### Finding the biaxial strain in the (11-20) plane that gives Zn2SeS (P3m1) a chosen mean nearest-neighbour distance

The question here is which biaxial strain in the (11-20) plane sets the mean nearest-neighbour distance of Zn2SeS (P3m1) to 2.420 Å, within 0.002 Å, and we answer it with PET-OMat-S calculations in UPET. Calculations are possible at 0, +1, +2 and +3 % and at no intermediate or further settings.

The search begins at 0 %, where the result is 2.397 Å. The current result is too low. It is known that stretching a crystal usually moves its atoms apart. The search accordingly steps to +2 %, where the value becomes 2.419 Å. This is close enough to the target of 2.420 Å, which ends the search after two runs.